### A target interlayer binding energy among sheets that contain tellurium

Which of 8 sheets that contain tellurium has an interlayer binding energy of 0.4706 J/m², within 0.0030 J/m²? We calculate the interlayer binding energy with rVV10 in the unnamed plane-wave code, one candidate after another.

Earlier calculations give the layer spacing of each candidate, as the following table lists.

\begin{tabular}{lrr}
\hline
candidate & form & layer spacing (Å) \\
\hline
GeBi2Te3Se & parallel, Se over Bi & 14.4200 \\
BiSbTeSe2 & parallel, Se over Bi & 10.1748 \\
As2Te2S & parallel, Te over S & 9.7157 \\
SnSb2Te4 & turned 180°, Te over Te & 15.1416 \\
GaGeSbTe4 & parallel, Te over Te & 14.7593 \\
SnBiSbTe4 & parallel, Te over a deeper Te & 14.1104 \\
WTeSe & turned 180°, Se over a hollow & 6.9632 \\
GePbTeSe2 & turned 180°, Se over Te & 10.2217 \\
\hline
\end{tabular}

Earlier results for sheets that contain tellurium show that those with a larger layer spacing mostly have a lower interlayer binding energy. This guides the choice of candidates. For the first candidate, SnBiSbTe4, the calculation yields 0.4200 J/m². The result is too low. A smaller layer spacing points to GePbTeSe2, with 10.2217 Å, and the calculation gives 0.4720 J/m². The result matches the target within the tolerance, which identifies this crystal as the one sought.